### Search over share of Bi replaced by As for the density of AlInBi2 (P-4m2)

Looking for the share of Bi replaced by As that gives AlInBi2 (P-4m2) a density of 4.54 g/cm³ (within 0.09 g/cm³). Using PBE in SIESTA. The available settings are 0, 12.5, 62.5, 87.5 and 100 %. Nothing in between can be run.

First calculation at 87.5 % gives 4.83 g/cm³. Value too high so far. Direction unknown, so tried 12.5 %. Got 6.14 g/cm³. Direction was wrong. Other side, 100 %, gives 4.53 g/cm³. Result at 100 % is 4.53 g/cm³. That meets 4.54 g/cm³. Stopping here. Interpolation puts exactly 4.54 g/cm³ at roughly 99.6 %.